GaN (wurtzite): pressure required for a target mean nearest-neighbour distance

The mean nearest-neighbour distance of GaN (wurtzite) is to be brought to 1.945 Å (tolerance 0.001 Å) by varying the pressure. Each run uses PBE in VASP 6.6.1. The calculations can be done at 0, 1.5, 3, 4.5 and 6 GPa and at no other settings.

Initial setting 0 GPa. Result: 1.967 Å.
So far the value is too high. The next run uses 1.5 GPa, chosen because pressure usually brings the atoms closer together. It gives 1.961 Å.
A linear estimate gives about 5.5 GPa. Run at 6 GPa, nearest possible: 1.946 Å.
That meets the target 1.945 Å within tolerance. Search stopped after three runs.